Our question is simple to state: what biaxial strain in the (001) plane brings the volume per atom of SiGe2SnO8 (Pm) to 9.80 Å³, to within 0.01 Å³? Calculations with PBEsol in GPAW will tell us. Runs are available at -1, -0.5, 0, +0.5 and +1 % and at no other settings.

The first run, at −0.5 %, gives 9.67 Å³.

Our current value is too low. Because stretching a crystal usually gives it more volume, the next run uses +0.5 %, and the result is 9.76 Å³.

A straight line through the last two runs reaches the target at about +0.94 %. The nearest available setting is +1 %, which gives 9.80 Å³.

This lies within the tolerance, so we are done.